Among 15 elemental crystals, we seek one with an elastic constant C12 of 33.0 GPa, allowing a deviation of 4.0 GPa. Each candidate is calculated separately with PET-MAD-S 1.6, using UPET.

The following table lists the candidates together with their volume per atom, which earlier calculations had already provided.

```
candidate,structure,volume per atom (Å³)
Na,bcc,37.633
Ru,fcc,13.591
Ca,fcc,43.123
Hf,fcc,22.476
Ca,bcc,42.793
In,I4/mmm,26.015
Mo,bcc,15.809
Hf,hcp,22.517
Ba,bcc,62.974
Bi,Pm-3m,34.454
Ti,P6/mmm,17.124
Cs,bcc,117.578
Mg,fcc,22.910
Te,P3_121,36.518
Rb,bcc,93.689
```

Among elemental crystals, earlier results indicate that a larger volume per atom mostly goes with a lower elastic constant C12, so the search was steered by the volume per atom of each candidate.

The search begins with Mo, and the calculation gives 106.3 GPa.

Since the value lies above the target, the search moves to a larger volume per atom and takes Ba (62.974 Å³), which yields 6.0 GPa.

A straight line through the last two results puts the target at a volume per atom of about 50.278 Å³. Of the candidates left, Ca (fcc) comes closest, with 43.123 Å³, and gives 14.6 GPa.

Being below the target, this calls for a smaller volume per atom. The next candidate is therefore Bi, whose volume per atom of 34.454 Å³ leads to 10.3 GPa.

Contrary to the rule of thumb, Bi took the value further from the target. The volume per atom evidently does not decide the outcome by itself, and the search goes on. Since the value lies below the target, the search moves to a smaller volume per atom and takes Hf (fcc) (22.476 Å³), which yields 71.4 GPa.

From a straight line through the previous two points, the target should correspond to a volume per atom of about 30.004 Å³. The candidate nearest to this is In, with 26.015 Å³, which gives 35.4 GPa.

That result matches the target of 33.0 GPa, so this crystal is the one that was sought.